Finding a wanted formation energy among crystals of space group R-3c

This search asks which of 10 crystals of space group R-3c reaches a formation energy of −1.3401 eV/atom, within 0.1000 eV/atom. The formation energy is computed for a single candidate at each step, with MACE-MPA-0+D3(BJ) in MACE.

From earlier calculations we already know the volume per atom of each candidate:

```
candidate	volume per atom (Å³)
ZnSe3C	20.4
Lu2S3	23.0
YAlO3	10.2
Mg3N2	11.7
LaAlO3	10.9
ScAlO3	9.4
AlInO3	10.0
Cs6Br4O	42.9
KBiO3	15.3
Ca3N2	17.6
```

In earlier results for crystals of space group R-3c, volume per atom and formation energy mostly rise together: a larger volume per atom tends to mean a higher formation energy. We start with LaAlO3, whose formation energy comes out as −3.5835 eV/atom. That is too low, so the next candidate should have a larger volume per atom: ZnSe3C, with 20.4 Å³. It gives 0.2218 eV/atom. Drawing a straight line through the two latest results suggests a volume per atom of about 16.5 Å³. The closest remaining candidate is Ca3N2 (17.6 Å³), which gives −0.9490 eV/atom. The last two results, joined by a straight line, call for a volume per atom of about 16.7 Å³. We take KBiO3, the nearest remaining match at 15.3 Å³, and get −1.3504 eV/atom. This crystal is the one we were looking for, and the search stops here.